# A search through crystals of space group I4/mmm for a given formation energy

The task is to find a crystal among 13 crystals of space group I4/mmm whose formation energy is -0.49 eV/atom. A deviation of 0.05 eV/atom is allowed. We calculate one candidate after another with AM05 in SIESTA.

Previous calculations provide the mean nearest-neighbour distance for all candidates. They are listed in the following table.

```
candidate    mean nearest-neighbour distance (Å)
Nb2S5                                      2.313
Bi2SeO2                                    2.533
Na2NiO2                                    1.954
CaCu2S2                                    2.504
Sr2AgO4                                    2.144
Pb5Te4S                                    3.125
SrCu2S2                                    2.526
CaCd2                                      3.072
WSi2                                       2.601
Ag2SnBr4Cl2                                2.736
CaFe2As2                                   2.454
Nb2O5                                      1.908
BaCu2S2                                    2.551
```

Earlier results for crystals of space group I4/mmm show a trend. Those with a larger mean nearest-neighbour distance mostly have a higher formation energy. We use this to choose the next candidate.

The first candidate is Bi2SeO2. Its formation energy comes out as -0.98 eV/atom. This is too low. So we pick a crystal with a larger mean nearest-neighbour distance: Ag2SnBr4Cl2, with 2.736 Å. It gives -0.39 eV/atom. A straight line through the last two results puts the target at a mean nearest-neighbour distance of about 2.702 Å. Of the remaining candidates, WSi2 comes nearest, with 2.601 Å. It gives -0.50 eV/atom. The value agrees with -0.49 eV/atom within the tolerance. So this crystal is the one we wanted.